Target: a volume per atom of 11.61 Å³ for Sc2TiInO6 (R3), within 0.02 Å³. The setting varied is pressure, and the volume per atom is calculated with r2SCAN using VASP. Only the following settings can be checked: 0, 2, 4 and 6 GPa.

First, at 6 GPa: 11.43 Å³. Current result: too low. It is known that pressure lowers the volume per atom. That points to 4 GPa, which gives 11.54 Å³. A straight line through the last two runs reaches the target at about 2.7 GPa. The nearest available setting is 2 GPa, which gives 11.66 Å³. For the neighbouring settings 2 GPa and 4 GPa, the results sit on either side of 11.61 Å³, but neither lies within tolerance. The search closes here without a match. Nearest is 2 GPa at 11.66 Å³, and linear interpolation suggests about 2.8 GPa.